For Zr4Al3 (P6/mmm), the biaxial strain in the (0001) plane is varied until the mean nearest-neighbour distance is 2.7822 Å within 0.0030 Å. Each run is a PBE calculation in GPAW. Possible settings: -2.4, -1.2, 0, +1.2 and +2.4 % only.

A first calculation at +2.4 % yields 2.8140 Å. Stretching a crystal usually moves its atoms apart. With the current value too high, that points to 0 %, which gives 2.7959 Å. Not far enough yet. The next run, further along at -1.2 %, gives 2.7826 Å. The search ends with this run, as the result lies within the tolerance.